Screening crystals that contain fluorine for a target volume per atom

The question was which of these 11 crystals that contain fluorine has a volume per atom of 22.69 Å³, give or take 0.80 Å³. I ran the candidates one by one with PET-OMat-S in UPET. The table lists the mean atomic mass of each candidate. These values were known beforehand.

```
candidate         structure  mean atomic mass (u)
CsSrF3     cubic perovskite                 55.50
MgZnF4             I4_1/amd                 27.61
RbKCo2F6              Fm-3m                 35.64
CaHgI2F2               R-3m                 88.74
VCuCl2F                P2/m                 40.88
K2MgCrF6             I4/mmm                 26.85
Na2ClF               P4/mmm                 25.11
MnF2                 rutile                 30.98
Rb2SnF6                 P-3                 44.85
Li4CoF7               F-43m                 18.31
Rb2ClF                 Pma2                 56.35
```

Among crystals that contain fluorine, a higher mean atomic mass mostly goes with a larger volume per atom. That guides the choice here.

The first run was for VCuCl2F. It gave a volume per atom of 19.02 Å³. That is too low, so I picked a crystal with a higher mean atomic mass: Rb2SnF6, at 44.85 u. It gave 18.26 Å³. That didn't follow the rule. The result for Rb2SnF6 moved away from the target, so more than mean atomic mass matters here. I kept going. Since the value is too low, CsSrF3 follows, with its higher mean atomic mass of 55.50 u. The result is 22.54 Å³. That matches 22.69 Å³ within the tolerance. This is the one. It took three runs.